Among 13 crystals of space group I-4, we look for an elastic constant C33 of 329 GPa, within 9 GPa. Calculations with PET-MAD-S 1.6 in UPET handle one candidate at a time. For each candidate, the mean nearest-neighbour distance comes from earlier calculations. They are listed below.

```
candidate   mean nearest-neighbour distance (Å)
AlGaCuSe4                                2.4017
MgZnSnSe4                                2.4920
Ga5Sb4P                                  2.5189
BeAg2SnS4                                2.2675
MgCu2GeTe4                               2.6065
BaW2PbO8                                 1.9336
Cu2HgSnSe4                               2.4674
ZrHfGe2O8                                1.8319
ZnCu2GeSe4                               2.4095
MgGeSn2N4                                1.9950
HfSi5N8                                  1.7536
MgGePb2N4                                2.0285
Li2ZnSiS4                                2.2361
```

For crystals of space group I-4, the mean nearest-neighbour distance and the elastic constant C33 tend to move in opposite directions. Earlier results show that a larger mean nearest-neighbour distance mostly means a lower elastic constant C33. The search follows that hint.

First up is ZnCu2GeSe4, with a result of 83 GPa. The result is too low. The next pick is ZrHfGe2O8, with a smaller mean nearest-neighbour distance of 1.8319 Å. It returns 328 GPa. The result falls within the tolerance. This is the crystal the search set out to find.